## In2CoCu (P-6m2): setting the density by varying the pressure

The question is at which pressure the density of In2CoCu (P-6m2) reaches 9.54 g/cm³, within 0.04 g/cm³. This is answered by calculations with PBEsol in the unnamed code. It should be kept in mind that calculations are possible at 0, 3, 6, 9 and 12 GPa and at no other settings.

The initial run was done at 0 GPa and yields 8.97 g/cm³. The value so far is too low. Since pressure raises the density, the next run uses 6 GPa, which gives 9.46 g/cm³.

The change was in the right direction but too small, so the next run was made further on, at 9 GPa. This gives 9.67 g/cm³. The closest result is 9.46 g/cm³, obtained with 6 GPa, and it is still outside the tolerance. The target of 9.54 g/cm³ lies between the results for 6 GPa and 9 GPa, which are neighbouring settings, so no further setting can be tried. Linear interpolation gives about 7.1 GPa as the point where the target would be reached.

The runs are summarized in the following table, in chronological order.

| pressure (GPa) | density (g/cm³) |
|---|---|
| 0 | 8.97 |
| 6 | 9.46 |
| 9 | 9.67 |